**The share of K replaced by Na at which K2Ag4S3 (C2/m) reaches a given formation energy**

Task: find the share of K replaced by Na at which K2Ag4S3 (C2/m) has a formation energy of −0.571 eV/atom, within 0.005 eV/atom. The runs use r2SCAN in GPAW. The available settings are 0, 25, 50, 75 and 100 %, and no others.

First run: 0 %. Result: −0.616 eV/atom. The first run sat at an end of the range. Its value was too low. So only the settings on one side are left. We try 50 % next and get −0.562 eV/atom. The target lies between the results at 0 % and 50 %. So the next run is at 25 %, between them. It gives −0.587 eV/atom. The target −0.571 eV/atom lies between the results for 25 % and 50 %. Neither result is within the tolerance. The closest is 50 %, with −0.562 eV/atom. A straight line between the two results reaches the target at about 41 %.

The table gives every run from above, in the order of calculation.

| share replaced (%) | formation energy (eV/atom) |
|---|---|
| 0 | −0.616 |
| 50 | −0.562 |
| 25 | −0.587 |